Here the strain along [001] under uniaxial stress is varied until the mean nearest-neighbour distance of WMo5 (P4/mmm) comes to 2.7127 Å, allowing 0.0007 Å either way. Each run is a PBEsol calculation in VASP. Of all the settings one might want, only -2.4, -1.6, -0.8 and 0 % can actually be computed.

A first run at -2.4 % comes out at 2.7043 Å. So far the result is too low, and because stretching a crystal usually moves its atoms apart, the search moves to -1.6 %. That run gives 2.7077 Å. Still short of the target, though moving the right way, so I continued to 0 %, which gives 2.7142 Å. The results at -1.6 % and 0 % bracket the target. A run at -0.8 %, in between, gives 2.7109 Å. The search ends without a match. Settings -0.8 % and 0 % are neighbours, and their results bracket 2.7127 Å, yet both fall outside the tolerance. Of the two, 0 % comes closest at 2.7142 Å. Interpolating linearly between them puts the target at roughly -0.36 %.

Here are all the runs described above, in the order they were made:

| strain (%) | mean nearest-neighbour distance (Å) |
|---|---|
| -2.4 | 2.7043 |
| -1.6 | 2.7077 |
| 0 | 2.7142 |
| -0.8 | 2.7109 |